Calculations with VASP at the PBE level are applied to 9 crystals that contain lithium, one at a time, to find a crystal whose formation energy is -1.9248 eV/atom within 0.0800 eV/atom. For each of the candidates, the volume per atom has already been calculated in earlier work, and these values are collected in the table below.

| candidate | volume per atom (Å³) |
|---|---|
| LiV2O4 (P2_1/m) | 11.1 |
| Li7AuO4 (R-3m) | 12.9 |
| LiMgCdPd (F-43m) | 17.3 |
| LiZr2BiO6 (P4/mmm) | 14.1 |
| LiZr2PO6 (P4/mmm) | 13.7 |
| LiZnP2HO7 (P-1) | 10.7 |
| Li2Hf2O5 (P4/mmm) | 13.6 |
| LiCeBi (half-Heusler) | 26.5 |
| LiTi4CuS8 (F-43m) | 18.3 |

For crystals that contain lithium, earlier results show that the volume per atom and the formation energy mostly rise together, with a larger volume per atom usually coinciding with a higher formation energy, and the search made use of this.

1. The first calculation, for LiMgCdPd, returns -0.4586 eV/atom.
2. The value lies above the target, which points to a candidate whose volume per atom is smaller. For LiZnP2HO7, with 10.7 Å³, the result is -1.9851 eV/atom.

As this result meets the target within the tolerance, this crystal is the one being looked for, and the search was complete after two runs.